This page follows a search among 12 crystals that contain zinc for a band gap of 0.752 eV, within 0.070 eV. Each candidate gets its own PBEsol+U calculation in the unnamed code.

We start from the mean nearest-neighbour distance of each candidate, which earlier calculations provide. These values appear in the table below.

```
candidate           mean nearest-neighbour distance (Å)
Mg3Zn2CdTe6 (P31m)                               2.6976
ZnTe (zinc blende)                               2.6321
GdZnHgPt (F-43m)                                 2.9336
MgZnO2 (R-3m)                                    2.1115
ZnCdSe2 (R3m)                                    2.4927
BaZnSO (Cmcm)                                    2.2731
CdZnS2 (R3m)                                     2.3748
Mg3Zn2CdSe6 (P31m)                               2.5005
MgZnSe2 (P3m1)                                   2.4765
Mg3Zn2CdO6 (P31m)                                1.9920
ZnAlInO4 (R3m)                                   1.9489
Zn2TeSe (P3m1)                                   2.4954
```

We choose candidates using a trend from earlier results for crystals that contain zinc: where the mean nearest-neighbour distance is larger, the band gap is mostly smaller.

1. Our first calculation, for Mg3Zn2CdSe6, yields 1.552 eV.
2. Too high, so we pick Mg3Zn2CdTe6, with a larger mean nearest-neighbour distance of 2.6976 Å, and get 1.329 eV.
3. The result is too high. Next comes GdZnHgPt, whose mean nearest-neighbour distance is larger at 2.9336 Å, and it yields 0.000 eV.

The search ends here without a match. The results so far and the search rule place the wanted crystal at a mean nearest-neighbour distance between 2.6976 Å and 2.9336 Å, but none of the untried candidates falls in that range. The closest result is that of Mg3Zn2CdTe6, at 1.329 eV.